### Finding a crystal with a chosen density of states near the Fermi level among crystals that contain titanium

The aim is to find which of 9 crystals that contain titanium has a density of states near the Fermi level of 0.37 states/eV per atom to within 0.03 states/eV per atom. Candidates are taken one at a time and calculated with PBE in FLEUR. We took the structures as relaxed with PBEsol and did not relax them again. Below are the candidates together with their known mean atomic mass.

```
candidate	mean atomic mass (u)
TiAl4Ag2Mo (P4/mmm)	58
TiTaW2 (Cmm2)	149
TiWSi (P3m1)	87
Ti2Fe4PbC (R-3m)	67
TiC (P6_3mc)	30
Ti3Ru5 (Im-3m)	81
TiFe (CsCl type)	52
LaYTi2Se6 (Fm-3m)	80
TiNbMo2 (Imm2)	83
```

To choose among the candidates, we relied on a trend seen in earlier results for crystals that contain titanium: a higher mean atomic mass mostly comes with a higher density of states near the Fermi level.

We start with TiAl4Ag2Mo, which gives 0.55 states/eV per atom. Too high, so we move to a lower mean atomic mass. The candidate TiC has 30 u and gives 0.12 states/eV per atom. The next candidate is chosen with a straight line through the last two results, which meets the target at a mean atomic mass of about 46 u. This is closest to TiFe (52 u), which gives 0.28 states/eV per atom. The search is stopped at this point. Taken together, the results and the search rule place the mean atomic mass of the wanted crystal between 52 u and 58 u, with 0.37 states/eV per atom as the aim. No untried candidate has a mean atomic mass inside that interval. The nearest value we obtained was 0.28 states/eV per atom, for TiFe.